### Transverse strain of Sc2AlGaO6 (Cm) as a function of strain along [100] under uniaxial stress

The goal is the strain along [100] under uniaxial stress at which Sc2AlGaO6 (Cm) has a transverse strain of −0.45 %, to within 0.04 %. Runs use SevenNet-0 in SevenNet 0.13.0. Only the settings -1.5, -0.75, +0.75 and +1.5 % are available for runs.

At −0.75 %, the calculation gives 0.21 %.

A crystal that is stretched in one direction usually shrinks across it. With the value so far too high, the search continues at +0.75 %, which yields −0.21 %.

A linear estimate from the last two points puts the target near +1.61 %. We run at +1.5 %, the closest setting, and get −0.42 %.

That is close enough to the target of −0.45 %, and no further runs are needed.